We look for a minimum direct gap of 2.00 eV, within 0.05 eV, among 11 crystals that contain tellurium. Each candidate gets its own PBEsol calculation in VASP 6.6.1. Each candidate's mean atomic mass is already available. The table shows it:

```
candidate,structure,mean atomic mass (u)
NaAg2SbTe4,I-42m,108.9
Zn2Be2Te3S,Cm,70.5
Zn2AlAgTe4,I-42m,97.0
MgZnHgTe3,Cm,112.2
Pb5Te2SeS2,R3m,143.4
Be2CdTe3,C222,85.5
GeSn2Te2S,P3m1,99.6
Ga2Te5,I4/m,111.1
NaY3TeSeS3,P-6,65.8
W2TeO9,P-3m1,53.3
Zn4Te3O,Cm,82.5
```

The choice is guided by earlier results. For crystals that contain tellurium, a higher mean atomic mass mostly means a smaller minimum direct gap. We start with Zn2Be2Te3S, which gives 1.27 eV. Since the result is too low, the next choice is W2TeO9, with a lower mean atomic mass of 53.3 u. The calculation gives 1.97 eV. Its result meets the target of 2.00 eV. This crystal is the answer.